**The biaxial strain in the (10-10) plane at which AlH3 (R-3c) reaches a target band gap**

To find the biaxial strain in the (10-10) plane giving AlH3 (R-3c) a band gap of 2.179 eV (tolerance 0.020 eV), a series of PBEsol calculations was carried out in ABINIT. Runs can be carried out at -1, 0, +1 and +2 %, and nowhere in between.

At 0 %, the first calculation gives 2.335 eV. As the result is too high and the direction is not yet known, a further run is made at +2 %. This gives 2.022 eV. A linear estimate from the last two runs puts the target at roughly +1.0 %. The closest setting available is +1 %, and it gives 2.182 eV. This meets the target within the tolerance, so the search is complete after three runs.